This study addressed the biaxial strain in the (010) plane required for a volume per atom of 9.423 Å³ in Mg2ZnO3 (C2/m), within 0.020 Å³. The volume per atom was calculated with PBEsol using SIESTA 5.4.2. Only the settings -3, -2, -1 and 0 % were available for the calculations.

A first calculation was performed at 0 % and yielded 9.561 Å³.

The result was too high, so the next setting was taken on the side indicated by the relation that stretching a crystal usually gives it more volume. −1 % was then calculated, giving 9.424 Å³.

The target of 9.423 Å³ was thus met within the tolerance, and no further runs were made.